Which of 12 crystals that contain vanadium has a mean nearest-neighbour distance of 2.0587 Å, within 0.0400 Å? The mean nearest-neighbour distance is calculated with PBE in VASP, one candidate at a time. Each candidate comes with a known mean atomic mass:

<table>
<tr><th>candidate</th><th>structure</th><th>mean atomic mass (u)</th></tr>
<tr><td>HfV2IrO8</td><td>C2/m</td><td>50.0</td></tr>
<tr><td>VW</td><td>P4/nmm</td><td>117.4</td></tr>
<tr><td>VS2</td><td>Pnnm</td><td>38.4</td></tr>
<tr><td>ZrV3</td><td>Fm-3m</td><td>61.0</td></tr>
<tr><td>Sr2VCrO6</td><td>Fm-3m</td><td>37.4</td></tr>
<tr><td>MgV2GeO8</td><td>Amm2</td><td>27.2</td></tr>
<tr><td>YHf2V</td><td>Pmm2</td><td>124.2</td></tr>
<tr><td>Nb3V3Ru2</td><td>R3m</td><td>79.2</td></tr>
<tr><td>VAuO2</td><td>R-3m</td><td>70.0</td></tr>
<tr><td>VBiN2F2</td><td>Cmmm</td><td>54.3</td></tr>
<tr><td>Ca3VBiO7</td><td>I4mm</td><td>41.0</td></tr>
<tr><td>V3B3N8</td><td>Pm</td><td>21.2</td></tr>
</table>

Earlier results for crystals that contain vanadium show a pattern. Those with a higher mean atomic mass mostly have a larger mean nearest-neighbour distance. That helps steer the search.

1. First up is ZrV3, with a result of 2.7271 Å.
2. The result is too high. The next pick is V3B3N8, with a lower mean atomic mass of 21.2 u. It returns 1.6465 Å.
3. A straight line through the last two results puts the target at a mean atomic mass of about 36.4 u. Of the candidates left, Sr2VCrO6 comes nearest, at 37.4 u. It gives 2.0764 Å.

This crystal is the one the search was looking for.